**Target density of states near the Fermi level: a search through crystals that contain nitrogen**

Of 8 crystals that contain nitrogen, one was sought with a density of states near the Fermi level of 0.13 states/eV per atom, within 0.03 states/eV per atom. The density of states near the Fermi level was calculated candidate by candidate, using vdW-DF-C09 in SIESTA.

Values of volume per atom from earlier calculations, one per candidate:

```
candidate         volume per atom (Å³)
Ca3SiN (Pm-3m)                   21.45
Mn4N (Pm-3m)                     10.11
GaIn3SbN3 (Pm)                   19.22
TaMoN2 (P3m1)                    12.37
Ni4N (Pm-3m)                     10.01
GaIn4As3N2 (R3m)                 22.21
AlGa3AsN3 (P3m1)                 13.79
BSbN2 (R3m)                      10.91
```

For crystals that contain nitrogen, earlier results showed volume per atom and density of states near the Fermi level moving in opposite directions: where the volume per atom was larger, the density of states near the Fermi level was mostly lower. The candidates were chosen accordingly.

1. Run 1 was on Mn4N. The density of states near the Fermi level came to 0.98 states/eV per atom.
2. Too high, so a crystal with a larger volume per atom was taken next: Ca3SiN (volume per atom 21.45 Å³). It gave 0.75 states/eV per atom.
3. To bring the value down toward the target, a larger volume per atom was tried: GaIn4As3N2, at 22.21 Å³, which gave 0.14 states/eV per atom.

That matched the target of 0.13 states/eV per atom within the tolerance, and the search among crystals stopped here.